The aim is to find which of 11 crystals that contain germanium has a Debye temperature of 176.91 K, to within 10.00 K. The Debye temperature is calculated for one candidate at a time with MACE-MPA-0 in MACE 0.3.16.

Earlier calculations give the following values of mean nearest-neighbour distance for the candidates.

<table>
<tr><th>candidate</th><th>mean nearest-neighbour distance (Å)</th></tr>
<tr><td>Ge3Pb (P-6m2)</td><td>2.5404</td></tr>
<tr><td>MgGeS3 (R-3)</td><td>2.4217</td></tr>
<tr><td>HfGe2SnO8 (Cm)</td><td>1.9404</td></tr>
<tr><td>Hf3Si2Ge2SnO16 (Pmm2)</td><td>1.8751</td></tr>
<tr><td>WGeO5 (Pm)</td><td>1.8870</td></tr>
<tr><td>HfGeO4 (I4_1md)</td><td>1.9297</td></tr>
<tr><td>Pt2SiGe (Pmn2_1)</td><td>2.4745</td></tr>
<tr><td>Mg2SiGeO6 (Cc)</td><td>1.7634</td></tr>
<tr><td>Si3GeC2S2O2 (P1)</td><td>1.8076</td></tr>
<tr><td>MnCo3Ge3Pb (R3)</td><td>2.4312</td></tr>
<tr><td>ZrHfGeSnO8 (Pmmm)</td><td>2.0283</td></tr>
</table>

Earlier results for crystals that contain germanium show that those with a larger mean nearest-neighbour distance mostly have a lower Debye temperature, and this guides the choice of candidates.

First to be calculated is HfGeO4, with a Debye temperature of 511.95 K.

With the value above the target, a candidate with a larger mean nearest-neighbour distance is needed, and Ge3Pb (2.5404 Å) gives 182.14 K.

This is the crystal that was sought, and the search ends here.